Determination of the share of Ga replaced by In that yields a target density in Al5Ga3Sb4As4 (Cm)

The question addressed here is at which share of Ga replaced by In the density of Al5Ga3Sb4As4 (Cm) reaches 4.497 g/cm³, within 0.010 g/cm³. It is answered by r2SCAN calculations in the unnamed plane-wave code. Calculations can be carried out only at 0, 33.3, 66.7 and 100 %.

Starting at 66.7 %, the calculation returns 4.523 g/cm³.

The value exceeds the target. Since one run does not indicate the direction of change, a second calculation is made at 33.3 %. It gives 4.472 g/cm³. The target, 4.497 g/cm³, lies between the results for 33.3 % and 66.7 %, which are neighbouring settings, but neither result is within the tolerance. The closest is 33.3 %, with 4.472 g/cm³. A linear interpolation between the two results reaches the target at about 50 %.